# Target volume per atom of Zr2CN (P4/mmm): scan over strain along [001] under uniaxial stress

The volume per atom of Zr2CN (P4/mmm) was to be brought to 12.79 Å³, within 0.02 Å³, by choice of the strain along [001] under uniaxial stress. The runs used PBE in CP2K. The set of settings was fixed in advance at -3, -1.5, 0, +1.5 and +3 %, so runs could be made at these values only.

At 0 %, the first run gave 12.54 Å³.

The value so far was too low. Since stretching a crystal usually gives it more volume, the next run used +3 %, which gave 12.78 Å³. The value lay within the tolerance, which ended the search.